AlCuTe2 (I-42d): setting the in-plane stress by biaxial strain in the (100) plane

Using the unnamed code with r2SCAN+D3(BJ)-ATM, we look for the biaxial strain in the (100) plane at which the in-plane stress of AlCuTe2 (I-42d) comes to 2.2 GPa, to within 0.2 GPa. Runs are possible only at -3, -1.5, +1.5 and +3 %.

The search begins at +1.5 %, with a result of 1.1 GPa.

Next is +3 %, chosen because more stretching needs more tensile stress and the value so far is too low. It gives 2.1 GPa. The target of 2.2 GPa is met within the tolerance, and the search is complete after two runs.